# Choice of the biaxial strain in the (0001) plane for a prescribed volume per atom of Li2TaNbS6 (R3)

Objective: the biaxial strain in the (0001) plane at which Li2TaNbS6 (R3) has a volume per atom of 20.0 Å³, to within 0.1 Å³. Method: PBE as implemented in SIESTA 5.4.2. Calculations are available only at the following settings: -2, -1, 0, +1 and +2 %.

The first setting, 0 %, yields 19.6 Å³.

The current value is too low. Since stretching a crystal usually gives it more volume, the next run uses +2 % and gives 20.1 Å³.

The setting +2 % yields 20.1 Å³, which satisfies the target of 20.0 Å³. Two runs were needed.